Which of the crystals of four elements meets the mean nearest-neighbour distance requirement

Out of 12 crystals of four elements, one with a mean nearest-neighbour distance of 2.457 Å is wanted, within 0.020 Å. The mean nearest-neighbour distance of each candidate is calculated separately, with PBEsol in VASP.

The known mean atomic mass of all candidates is listed below.

| candidate | structure | mean atomic mass (u) |
|---|---|---|
| Ti2Co2SiGe | P-6m2 | 52.39 |
| LaCrTeO6 | P312 | 46.06 |
| Mg3Zn3Cd2Te8 | Cmm2 | 94.67 |
| AlGaIn2N4 | I-4 | 47.80 |
| HfTiGe2O8 | P-1 | 41.63 |
| AlGaAsP | Pmc2_1 | 50.65 |
| ZrWN2O2 | Pc | 55.85 |
| NiPd2RuSi2 | P3m1 | 71.46 |
| Al6GaAs6P | Cm | 50.87 |
| Si4GeSnC2 | I-4 | 40.96 |
| WSiGe4O8 | P2/m | 45.03 |
| Li2VMn3O8 | R-3m | 25.54 |

For crystals of four elements, earlier results indicate that the mean nearest-neighbour distance is mostly larger where the mean atomic mass is higher. The choice of candidates follows this trend. The first candidate is WSiGe4O8, and its mean nearest-neighbour distance comes out at 1.908 Å. That is too low. A candidate with a higher mean atomic mass is needed, so NiPd2RuSi2 (71.46 u) comes next and gives 2.466 Å. That value is close enough to 2.457 Å, so this crystal is the one sought, found after two runs.